A search among crystals of space group P6_3/mmc for a target band gap

The question considered here is which of 9 crystals of space group P6_3/mmc reaches a band gap of 3.50 eV to within 0.10 eV. Calculations in VASP with HSE06 address it, candidate by candidate. The calculations were performed on crystal structures that had first been relaxed with r2SCAN. The following table lists the known mean atomic mass of each candidate.

```
candidate  mean atomic mass (u)
K3Sb                       59.8
Sn                        118.7
MgCuSb                     69.9
ScAlCd4O7                  48.7
AlCuO2                     30.6
BaMg2                      62.0
AlAuS2                     72.0
CsNiCl3                    59.6
Ba3AgN                    106.8
```

As earlier results for crystals of space group P6_3/mmc show, those with a higher mean atomic mass mostly have a smaller band gap, and this relationship informs the order in which candidates are examined.

The first candidate is K3Sb, with a band gap of 0.99 eV. Since the result falls short of the target, the next candidate is chosen with a lower mean atomic mass. This is AlCuO2, with a mean atomic mass of 30.6 u, and its calculation yields 3.53 eV. With this result, the crystal sought has been found, the target of 3.50 eV having been met after two runs.